The question is which of 17 crystals of three elements has a density of 14.618 g/cm³, within 0.400 g/cm³. The density is calculated for one candidate at a time with PBE in VASP 6.6.1.

Already known for all candidates, the mean atomic mass is listed below.

```
candidate	structure	mean atomic mass (u)
Cr2SbP	P-6m2	64.18
In6As5P	P3m1	91.21
CdZnS2	Pmmm	60.48
Y2CoO4	I4/mmm	42.96
ErNiSb	half-Heusler	115.90
MgCd2Se3	P6_3mc	81.01
TaNiSi4	F222	58.66
Lu2ScIn9	P-3m1	119.02
CuAgAu2	P4/mmm	141.34
BaSrH4	P4/mmm	38.16
MnAl4Pt	I4/mmm	59.66
Al2GaN3	P3m1	27.62
K2BaSi4	Ima2	46.84
CoNiGe2	Pmn2_1	65.72
Ag6PbO5	I4mm	77.87
Al3CoRh2	P-3m1	57.62
Ta8C3N5	Pmm2	97.10
```

The choice draws on earlier results for crystals of three elements: those with a higher mean atomic mass mostly show a higher density. For CdZnS2, the first candidate, the density comes out as 5.357 g/cm³. The value lies below the target, so the search turns to a higher mean atomic mass and takes CuAgAu2, at 141.34 u. This gives 14.305 g/cm³. Thus the crystal being looked for is found after two runs.